Among 16 crystals that contain cadmium, we look for one with a lattice thermal conductivity at 300 K of 7 W/(m K) within 1 W/(m K), calculating candidates one at a time with PET-MAD-S 1.6+D3(BJ) in UPET 0.3.1. The known mean atomic mass of the candidates is as follows:

```json
[
  {"candidate": "Cd3Te2Se", "structure": "I-4m2", "mean atomic mass (u)": 111.9},
  {"candidate": "CdSe", "structure": "zinc blende", "mean atomic mass (u)": 95.7},
  {"candidate": "CdTe", "structure": "zinc blende", "mean atomic mass (u)": 120.0},
  {"candidate": "CdI2", "structure": "R-3m", "mean atomic mass (u)": 122.1},
  {"candidate": "CdS", "structure": "wurtzite", "mean atomic mass (u)": 72.2},
  {"candidate": "Ga2CdS4", "structure": "I-4", "mean atomic mass (u)": 54.3},
  {"candidate": "Cd3Te2S", "structure": "I-4m2", "mean atomic mass (u)": 104.1},
  {"candidate": "Mg2Cd3Te5", "structure": "R3m", "mean atomic mass (u)": 102.4},
  {"candidate": "Zn2CdHgTe4", "structure": "R3m", "mean atomic mass (u)": 119.3},
  {"candidate": "Cd4HgTe3Se2", "structure": "R3m", "mean atomic mass (u)": 119.1},
  {"candidate": "MgCdS2", "structure": "P3m1", "mean atomic mass (u)": 50.2},
  {"candidate": "MgCd4Te3Se2", "structure": "R3m", "mean atomic mass (u)": 101.5},
  {"candidate": "MgCdSe2", "structure": "P3m1", "mean atomic mass (u)": 73.7},
  {"candidate": "ZnCd4Te3Se2", "structure": "R3m", "mean atomic mass (u)": 105.6},
  {"candidate": "Zn2CdHgS4", "structure": "R3m", "mean atomic mass (u)": 71.5},
  {"candidate": "Zn2Cd3Te5", "structure": "R3m", "mean atomic mass (u)": 110.6}
]
```

Among crystals that contain cadmium, a higher mean atomic mass has mostly gone with a lower lattice thermal conductivity at 300 K in earlier results. The choice is guided by this.

The search begins with Mg2Cd3Te5, with a lattice thermal conductivity at 300 K of 4 W/(m K). The value falls short of the target, so MgCdSe2, with a lower mean atomic mass of 73.7 u, comes next and gives 8 W/(m K). The search therefore ends here, with this crystal as the one sought.